The aim here is to find the biaxial strain in the (001) plane at which TiO2 (P4_2/mnm) has a density of 4.149 g/cm³, to within 0.008 g/cm³. The runs were done with PET-OMat-S in UPET. Calculations are available only at the following settings: -1.5, -0.75, 0, +0.75 and +1.5 %.

The first run, at 0 %, gives 4.131 g/cm³.

The value so far is too low. Since stretching a crystal usually lowers its density, the next setting to try is -0.75 %, which gives 4.172 g/cm³. Neither -0.75 % nor 0 % gives a result within the tolerance, although these two neighbours enclose the target of 4.149 g/cm³. A straight line between their results reaches the target near -0.33 %. The best available setting is 0 %, which gives 4.131 g/cm³.